We seek a crystal with a formation energy of -1.03 eV/atom, within 0.06 eV/atom, among 8 crystals of space group C2/c. Each candidate is calculated in turn with PBE+D3(BJ), using GPAW 26.7.0.

The table below lists the mean nearest-neighbour distance for each candidate. These values come from earlier calculations.

```
candidate  mean nearest-neighbour distance (Å)
SnCl4                                    2.411
PtSnSe4                                  2.553
ZnWO4                                    1.854
HfCl4                                    2.386
TaPtSe4                                  2.511
ZrCl4                                    2.393
TiCl4                                    2.258
TiIrBr6                                  2.503
```

Earlier work on crystals of space group C2/c links the mean nearest-neighbour distance to the formation energy. Where the mean nearest-neighbour distance is larger, the formation energy is mostly higher as well. This guides the selection. The first candidate is ZnWO4. Its formation energy comes out as -1.89 eV/atom. The target lies above this value. The next crystal should have a larger mean nearest-neighbour distance, and TiCl4, at 2.258 Å, is chosen. Its result is -1.68 eV/atom. Too low a value calls for a larger mean nearest-neighbour distance. The candidate TiIrBr6, with 2.503 Å, is calculated next and gives -0.96 eV/atom. Since the result is too high, a candidate with a smaller mean nearest-neighbour distance is chosen. SnCl4 has a mean nearest-neighbour distance of 2.411 Å and gives -1.05 eV/atom. This crystal is therefore the one sought, and the search ends.